### Locating the strain along [0001] under uniaxial stress at which LaRu3Si2 (P6/mmm) attains a prescribed density of states near the Fermi level

The question here is at which strain along [0001] under uniaxial stress the density of states near the Fermi level of LaRu3Si2 (P6/mmm) reaches 0.930 states/eV per atom, within 0.006 states/eV per atom, and calculations with PBE in the unnamed plane-wave code are used to answer it. The search is confined to the settings -3, -1.5, 0, +1.5 and +3 %, since these are the only ones at which a run can be made.

At 0 %, the starting point, the result is 0.902 states/eV per atom. The value so far lies below the target, but one run alone does not reveal the direction in which to move, so a second is made at +3 %, giving 0.946 states/eV per atom. Taking the last two results as lying on a straight line gives an estimate of about +1.9 % for the target. The closest setting available is +1.5 %, where the calculation gives 0.917 states/eV per atom. Although the results for +1.5 % and +3 %, which are neighbours among the available settings, bracket 0.930 states/eV per atom, neither falls within the tolerance, and the search closes without success. The closer result belongs to +1.5 %, at 0.917 states/eV per atom, and a linear interpolation places the target at roughly +2.2 %.

All of these calculations are gathered in the table that follows, in the order in which they were performed.

```
strain (%)  DOS within 0.2 eV of the Fermi level (states/eV per atom)
0                                                               0.902
3                                                               0.946
1.5                                                             0.917
```